For Nb (bcc), the aim was to find the biaxial strain in the (001) plane at which the volume per atom came to 18.566 Å³, to within 0.020 Å³. This was done by calculations with SevenNet-l3i5, using SevenNet. Calculations could be performed at -1, 0, +1 and +2 %, and at these settings alone.

The search began at 0 %, where the value came out at 18.311 Å³.

Because stretching a crystal usually gives it more volume, and the value up to this point was too low, +2 % was taken as the next setting. It yielded 18.564 Å³.

With this value inside the tolerance, the search was complete after two runs.